## Finding a given formation energy among crystals of space group Cm

Goal: a formation energy of −1.06 eV/atom, within 0.03 eV/atom, among 9 crystals of space group Cm. Method PBEsol, program Quantum ESPRESSO, one crystal per run. Mean nearest-neighbour distance for each candidate, from earlier calculations:

```
candidate     mean nearest-neighbour distance (Å)
Mg6BiSb3                                     2.88
AlGa2InP3N                                   2.16
AlBPN                                        1.79
NbAsP                                        2.51
Sc2Zn2AlInO8                                 1.98
MgZn3Hg2Te6                                  2.69
Sc2AlB5N8                                    1.57
MnHgTe2                                      2.71
Al2GaPN2                                     1.98
```

Among crystals of space group Cm, those with a larger mean nearest-neighbour distance have mostly had a higher formation energy in earlier results, so the search uses mean nearest-neighbour distance as a guide.

NbAsP first. Result −0.67 eV/atom.

Above target. The next candidate, AlGa2InP3N, has a smaller mean nearest-neighbour distance of 2.16 Å and returns −0.31 eV/atom.

Away from the target with AlGa2InP3N, contrary to what mean nearest-neighbour distance suggested. Continuing the search. As the value is too high, the search moved to a smaller mean nearest-neighbour distance, taking AlBPN (1.79 Å). The outcome was −0.40 eV/atom.

Too high, so the search moves to a smaller mean nearest-neighbour distance. Sc2AlB5N8, with 1.57 Å, gives −1.08 eV/atom.

That meets the target of −1.06 eV/atom, so this crystal is the one looked for. Stopped after four runs.